Using PBEsol in the unnamed code, we searched for the strain along [0001] under uniaxial stress at which the basal-plane product of resistivity and mean free path of NbB2 (P6/mmm) came to 5.968 ×10⁻¹⁶ Ω m², within 0.010 ×10⁻¹⁶ Ω m². Calculations could be done only for the settings -1, -0.5, 0, +0.5 and +1 %, and no values between or beyond these were available.

The first setting tried was 0 %, and the result was 6.055 ×10⁻¹⁶ Ω m². The value was above the target. Since one run could not show the direction, a second run was made at +1 %, which gave 5.965 ×10⁻¹⁶ Ω m². This met the target of 5.968 ×10⁻¹⁶ Ω m² within the tolerance, so the search was complete. From an interpolation between the runs, exactly 5.968 ×10⁻¹⁶ Ω m² would be reached at about +0.967 %.